Which of the crystals that contain aluminium has the wanted band gap

Using PBE in GPAW, we calculate the band gap of 14 crystals that contain aluminium one by one until a value of 2.91 eV, within 0.09 eV, is found. The geometries entering these calculations come from an earlier relaxation with PBEsol. The table below gives the mean atomic mass of each candidate, which is known beforehand.

```
candidate    structure  mean atomic mass (u)
Al4SeS3             Pm                  35.4
Y2Sc2AlN5           Cm                  36.5
BaZrAl2O6       P2_1/m                  37.9
Al2Ga2Sb3P        Amm2                  73.7
AlIn2Sb2As        P3m1                  95.8
TiAl2W            Pmmm                  71.4
Sc2AlInSe6          R3                  70.6
Al3NiCu3            Cm                  47.2
Al4Ga4SbAs7         Pm                  64.6
Ti2AlAuO6         Pmm2                  41.6
AlB5As6             Pm                  44.2
Al2In2AsP3          Pm                  56.4
ScAl3Ga2N6        C2/m                  29.1
AlPtW6           P-4m2                 165.6
```

The search is guided by a trend seen in earlier results for crystals that contain aluminium, namely that those with a higher mean atomic mass mostly have a smaller band gap.

We begin with Al2Ga2Sb3P, whose band gap comes out at 0.21 eV.

To raise the value, the next candidate is ScAl3Ga2N6, with a lower mean atomic mass, namely 29.1 u. Its result is 2.92 eV.

This value lies within the tolerance of the target, so this crystal is the one we were looking for.